## Finding the pressure that gives Co3Ni3Cu2 (R-3m) the lattice parameter a we want

To find the pressure at which the lattice parameter a of Co3Ni3Cu2 (R-3m) comes to 3.952 Å (within 0.006 Å), I did a series of PET-OMat-S calculations with UPET 0.3.1. The setup allows runs at 0, 5, 10 and 20 GPa, but not at any other setting.

Starting at 0 GPa, the calculation gave 3.985 Å. With the current value too high, and given that pressure usually shortens the lattice parameters, the sensible next step was 10 GPa. It produced 3.921 Å. Drawing a straight line through the last two results puts the target near 5.2 GPa, so I went to the closest setting, 5 GPa, and got 3.951 Å. Since that falls inside the tolerance, no further runs were needed. In total it took three runs.

In case it helps, the table below has each of these runs, in the order they were made.

```
pressure (GPa)  a (Å)
0               3.985
10              3.921
5               3.951
```